The task is to find, among 13 crystals that contain niobium, one with a density of 7.061 g/cm³ ± 0.200 g/cm³. The candidates are calculated one after another with HSE06 in the unnamed plane-wave code. The following table gives the known mean atomic mass of every candidate.

```
candidate          mean atomic mass (u)
NbRuGe (P-6m2)                       89
NbV3C4 (Pm-3m)                       37
TaNb6 (I4/mmm)                      105
KNbO3 (R3m)                          36
NbO2 (Pbca)                          42
NbMoSi4 (P4/mmm)                     50
TaNbGa2O8 (P2)                       45
Zr3NbN4 (Pm-3m)                      53
Nb3In (P4/mmm)                       98
TiNbSi3Ge (C2)                       50
TiNb2CN2 (I4/mmm)                    46
NbAl5Rh4 (P4/mmm)                    64
Nb3Ni (Pm-3n)                        84
```

The choice is guided by a trend seen in earlier results for crystals that contain niobium: where the mean atomic mass is higher, the density is mostly higher.

First, Nb3In is calculated, with a density of 8.741 g/cm³. The result is above the target. The next candidate should have a lower mean atomic mass, and NbAl5Rh4 (mean atomic mass 64 u) gives 7.714 g/cm³. The last two points, taken on a straight line, give about 42 u as the mean atomic mass for the target. The nearest remaining crystal is NbO2, at 42 u, and it yields 6.523 g/cm³. A linear estimate places the target near a mean atomic mass of 52 u. The next candidate is Zr3NbN4 (53 u), the closest of those remaining, with a result of 7.616 g/cm³. From a linear estimate, the target corresponds to a mean atomic mass of roughly 47 u. We therefore calculate TiNb2CN2, whose mean atomic mass of 46 u is nearest to this, and obtain 7.257 g/cm³. With a result this close to 7.061 g/cm³, this crystal is the one looked for, and the search is complete.